### Selecting among films that contain aluminium by surface energy

Which of 13 films that contain aluminium has a surface energy of 1.275 J/m², within 0.050 J/m²? The surface energy is determined for one candidate at a time with LAMMPS using EAM.

As a starting point, the mean nearest-neighbour distance of every candidate is available from earlier calculations, and these values are given in the following table.

| candidate | crystal structure | film | mean nearest-neighbour distance (Å) |
|---|---|---|---|
| Al3Ag(001) | C2/m | 14.4 Å | 2.830 |
| Al2CoNi(100) | I4/mmm | 10.1 Å | 2.442 |
| Al4Cu(001) | Immm | 7.0 Å | 2.664 |
| Al2Cu3(001) | C2/m | 12.7 Å | 2.512 |
| TiAl2CoPt2(010) | Amm2 | 7.8 Å | 2.647 |
| Al5Ni2(11-20) | R-3m | 5.7 Å | 2.510 |
| Al2Cu(10-10) | P-3m1 | 12.3 Å | 2.652 |
| Al3CoNi2(10-10) | P-3m1 | 10.5 Å | 2.428 |
| AlCu5(100) | C2/m | 19.0 Å | 2.547 |
| AlCoCu(11-20) | P3m1 | 5.3 Å | 2.502 |
| TiAl2(100) | Cmmm | 3.9 Å | 2.796 |
| Al2CuAg(110) | P4mm | 6.0 Å | 2.687 |
| Ti2AlCu(001) | P2_1/m | 15.0 Å | 2.657 |

For films that contain aluminium, earlier results show that the mean nearest-neighbour distance and the surface energy mostly move in opposite directions, with a larger mean nearest-neighbour distance usually coinciding with a lower surface energy, and the search made use of this.

The first calculation, for Al2Cu3(001), returns 1.556 J/m². The value lies above the target, which points to a candidate whose mean nearest-neighbour distance is larger. For AlCu5(100), with 2.547 Å, the result is 1.302 J/m². This value matches the target of 1.275 J/m² within the tolerance, so this crystal is the one sought.